**Target elastic constant C12 within crystals that contain chromium**

Which of 16 crystals that contain chromium has an elastic constant C12 of 247.43 GPa within 7.00 GPa? Elastic constant C12 is calculated one candidate at a time with MACE-MPA-0 in MACE.

Earlier calculations give the volume per atom of each candidate:

\begin{tabular}{lrr}
\hline
candidate & structure & volume per atom (Å³) \\
\hline
CrSi2 & P6\_222 & 11.90 \\
CrC & rock salt & 8.11 \\
Ta3Cr3C4 & P3m1 & 11.01 \\
Cr3FeO6 & R3 & 10.32 \\
Zr3CrN4 & R-3m & 11.29 \\
Li2NbCr3O8 & R-3m & 11.04 \\
Nb2CrN3 & I4/mmm & 10.47 \\
HfVCrN3 & I4mm & 10.11 \\
Cr3Ga2Fe3C2 & P-4m2 & 11.20 \\
TaCrC2 & P4/mmm & 10.01 \\
Cr3Fe3Ni2N2 & P-4m2 & 10.57 \\
CrMoCN & P3m1 & 9.24 \\
CrPtSb2 & P-3m1 & 20.80 \\
CrCoRuSi & F-43m & 12.18 \\
Cr2AlWN4 & P3m1 & 8.90 \\
TaCrMo2N4 & P-6m2 & 9.95 \\
\hline
\end{tabular}

In earlier results for crystals that contain chromium, volumes per atom and elastic constants C12 mostly move in opposite directions: a larger volume per atom usually means a lower elastic constant C12. This guides the choice. Candidate 1 is Ta3Cr3C4, with an elastic constant C12 of 173.07 GPa. Since the target is undershot, the next candidate is CrC, whose volume per atom is smaller at 8.11 Å³, and it returns 246.44 GPa. This crystal is the one looked for, and the search ends here.